## Which of the crystals of space group Imma has the volume per atom we need

To find which of 10 crystals of space group Imma has a volume per atom within 0.400 Å³ of 11.408 Å³, I calculated the candidates in turn with PBE, using VASP 6.6.1. These are the candidates, each with its known mean atomic mass:

| candidate | mean atomic mass (u) |
|---|---|
| ZrVZn | 69.2 |
| MgFePd | 62.2 |
| HfCoNi | 98.7 |
| CuAgO4 | 39.2 |
| Fe3Co2Pt | 80.1 |
| LiNbFeO4 | 31.4 |
| TiVMn | 51.2 |
| LaPr2Mn5Ge | 85.3 |
| Li2PtP2O7 | 31.9 |
| NdSiGe | 81.7 |

Earlier results for crystals of space group Imma show that those with a higher mean atomic mass mostly have a larger volume per atom, so I used that to guide my choice.

First up was HfCoNi, at 13.596 Å³. The result exceeded the target, and a candidate with a lower mean atomic mass was chosen, NdSiGe at 81.7 u. This gave 21.773 Å³. With NdSiGe I ended up further from the target, which the rule of thumb didn't predict. Other factors besides mean atomic mass must matter. I kept going. Since the result is too high, the next candidate has a lower mean atomic mass. I chose LiNbFeO4 (31.4 u), which gives 11.522 Å³. So this one fits, and I did not need to look further.